At which share of Ba replaced by Sr does the mean nearest-neighbour distance of BaSi2 (P4_332) hit 2.755 Å, within 0.004 Å? We find out by running PET-MAD-S 1.6 calculations in UPET 0.3.1. The settings available for runs are 0, 25, 50, 75 and 100 %, and only those.

At 50 %, the first result is 2.709 Å.

Since the result is too low and a single run gives no direction, we add a run at 0 %, which gives 2.758 Å.

Good enough: it is inside the tolerance band around 2.755 Å, so no further runs are needed.

An interpolation between the runs gives about 3.1 % as the setting for exactly 2.755 Å.